What biaxial strain in the (001) plane puts the Fermi velocity of CdHgO2 (P4/mmm) at 3.807 ×10⁵ m/s? Within 0.020 ×10⁵ m/s is good enough. We try settings one by one with PBE+D3(BJ) in CP2K 2026.2. Structures first, then these numbers. The structures were relaxed with PBE. The choices are 0, +0.8, +1.6 and +2.4 %. Those are the only settings we can run.

At 0 %, the result is 3.534 ×10⁵ m/s. That's our starting point.
Too low at the extreme setting. So we can drop that end and look only the other way. +0.8 % is next. The result is 3.655 ×10⁵ m/s.
Draw a straight line through the last two runs. It hits the target at about +1.80 %. The nearest setting we can use is +1.6 %. There we get 3.797 ×10⁵ m/s.
That is within the tolerance. We stop here.